Data on AuBr (P4_2/ncm): electron affinity versus number of layers

At which number of layers does the electron affinity of AuBr (P4_2/ncm) come to 3.62 eV, within 0.02 eV? The question was answered with LDA calculations carried out in GPAW 26.7.0. The crystal structures used here had been relaxed beforehand with r2SCAN+D3(BJ). Runs are available at 1, 2, 3 and 4 layers and at no other settings, which means the setting in question can only be one of these.

The search begins at 2 layers, where the result is 3.89 eV. Since the value is too high and one run cannot indicate the direction, a second calculation is carried out at 4 layers, with a result of 4.04 eV. Since the result moved away from the target, the search turns to the other side, at 1 layer, where the value is 3.62 eV. Since the value is within the tolerance, the search ends at this run, having used three runs in total.